**Choosing from crystals of space group Fm-3m by longitudinal speed of sound**

Among 11 crystals of space group Fm-3m, the aim is one with a longitudinal speed of sound of 6.5 km/s, within 0.2 km/s. Candidates are calculated one after another with MACE-MPA-0 in MACE 0.3.16.

For each candidate, the volume per atom is known from previous calculations:

```
candidate  volume per atom (Å³)
Li3In                     18.78
HfTaPb2O6                 14.05
Ba2TiRuO6                 13.24
Sr2SiGeO6                 10.72
Cs2PtH6                   20.05
Sr2FeBiO6                 13.86
Rb2SeBr6                  35.91
Cr3Mo                     12.96
Ca6Sb2AsN                 27.24
KLaHf2O6                  14.02
Sr2RuSnO6                 13.34
```

Among crystals of space group Fm-3m, a larger volume per atom has mostly gone with a lower longitudinal speed of sound in earlier results. That guided the choice here. The search begins with KLaHf2O6, whose longitudinal speed of sound is 6.2 km/s. That is too low, so the next candidate has a smaller volume per atom: Cr3Mo, at 12.96 Å³. It gives 7.1 km/s. Since the value is too high, the next choice is Sr2FeBiO6, whose volume per atom is larger at 13.86 Å³. The result is 6.1 km/s. Too low. I moved to a smaller volume per atom with Ba2TiRuO6 (13.24 Å³), which gives 6.6 km/s. This is the crystal in question. The search is finished after four runs.